The search covers 11 crystals that contain tungsten, with a target formation energy of -1.874 eV/atom and a tolerance of 0.100 eV/atom. Calculations are made with r2SCAN in the unnamed plane-wave code, one candidate at a time. For each candidate, the known mean atomic mass is given in the following table.

```
candidate  structure  mean atomic mass (u)
PtRuW2          Pmm2                   166
TaNbW2O8          Pm                    64
WSn3O8          Immm                    56
Ti3WO8          Immm                    38
MgWS4           P2/c                    56
Pt2W            Immm                   191
TaWMo2N4        Pmm2                    77
NbCrW2N4        P3m1                    71
LuWO4           Cmmm                    70
W2GeC           R-3m                   113
NiPdW2          Pmmm                   133
```

In choosing among the candidates, use is made of the observation that, for crystals that contain tungsten, a higher mean atomic mass mostly goes with a higher formation energy. Ti3WO8 is calculated first, giving -2.980 eV/atom. This is too low, so a crystal with a higher mean atomic mass is taken next: NbCrW2N4, with 71 u. It gives -0.561 eV/atom. The result is too high. WSn3O8, whose mean atomic mass is lower at 56 u, follows and gives -1.836 eV/atom. With three runs made in total, this crystal is identified as the one sought.